We want to know at what strain along [0001] under uniaxial stress the mean nearest-neighbour distance of Si9Ge5 (R3m) comes to 2.4002 Å, give or take 0.0010 Å. To find out, we run PBE in VASP. The settings we are able to run are -1.5, -0.75, 0, +0.75 and +1.5 %, and no others.

At 0 %, our first calculation gives 2.3947 Å. We know that stretching a crystal usually moves its atoms apart. With the current value too low, that points towards +1.5 %, and the run there gives 2.4058 Å. Drawing a straight line through the last two results, the target lies near +0.74 %. The nearest available setting, +0.75 %, gives 2.4004 Å. The result lies within the tolerance, which completes the search.